Search over biaxial strain in the (001) plane for W3MoO12 (P4). Target mean nearest-neighbour distance: 1.817 Å within 0.001 Å. Each run is a PET-OMAD-S calculation in UPET. The available settings are -3, -2, -1 and 0 %. No others can be run.

At 0 %, the first calculation gives 1.824 Å. The result is too high. From physics, stretching a crystal usually moves its atoms apart. That points to -2 % as the next setting. -2 % gives 1.817 Å. This is close enough. The search is complete after two runs.